The mean nearest-neighbour distance of GeSnTe2S2 (Pm) should come to 2.624 Å, within 0.002 Å. I search over the pressure, with PBE+D3(BJ) in VASP 6.6.1. I can only run the calculation at 0, 1.5, 4.5 and 6 GPa.

Starting point 0 GPa. Result: 2.658 Å.

So far the result is too high. I know that pressure usually brings the atoms closer together. That points to 4.5 GPa, and there I got 2.624 Å. This is close enough to 2.624 Å. The search ends after two runs.